The aim was to find the biaxial strain in the (001) plane at which the density of Fe4Ni (Fmmm) reached 8.76 g/cm³, within 0.02 g/cm³. This was answered with PBEsol calculations in VASP 6.6.1. No runs were possible between or beyond the listed settings, which were -2, -1, 0, +1 and +2 %.

At 0 %, the first run gave 8.65 g/cm³. The result up to this point was too low, and stretching a crystal usually lowers its density. The search therefore went on with -1 %, which gave 8.75 g/cm³. This was close enough to 8.76 g/cm³, and the search was closed after two runs.